For 11 crystals that contain silicon, the question is which one has a maximum zone-centre phonon frequency without LO shift of 848.6 cm⁻¹, give or take 20.0 cm⁻¹. The maximum zone-centre phonon frequency without LO shift of each candidate is calculated in turn with PBE in the unnamed plane-wave code.

Already available for all candidates is the mean atomic mass, given in this table.

| candidate | structure | mean atomic mass (u) |
|---|---|---|
| NbSi4C5 | P3m1 | 26.5 |
| SiGe3 | P-6m2 | 61.5 |
| InPt5Si | P4/mmm | 159.8 |
| Si2Ge5C3 | R3m | 45.5 |
| LaCu2Si2 | I4/mmm | 64.4 |
| Si9C | I-4m2 | 26.5 |
| SnSiO4 | Cmmm | 35.1 |
| Si3Ge | R3m | 39.2 |
| Lu2Si2O7 | C2/m | 47.1 |
| Si2GeSn | P3m1 | 61.9 |
| Si2GeSnC2 | P3m1 | 45.3 |

The choice of candidates follows a pattern seen in earlier results for crystals that contain silicon: a higher mean atomic mass mostly comes with a lower maximum zone-centre phonon frequency without LO shift. For Si2Ge5C3, the first candidate, the result is 736.5 cm⁻¹. The result falls short of the target. Moving to a lower mean atomic mass, the next candidate is NbSi4C5 (26.5 u), which gives 846.2 cm⁻¹. With this result, the search has found its crystal.